The aim was to find the biaxial strain in the (100) plane at which the density of InPS4 (I-4) reached 3.07 g/cm³, within 0.01 g/cm³. Each run was an r2SCAN calculation in the unnamed code. The settings open to the runs were limited to -1.5, -0.75, 0, +0.75 and +1.5 %.

At -1.5 %, the first result was 3.10 g/cm³. The last value was too high. The next setting, 0 %, was taken from the side indicated by the fact that stretching a crystal usually lowers its density, and the run gave 3.04 g/cm³. The straight line through the two latest points met the target at about -0.75 %. At -0.75 %, the nearest available setting, the result was 3.07 g/cm³. This met the target within the tolerance. In all, three runs were made.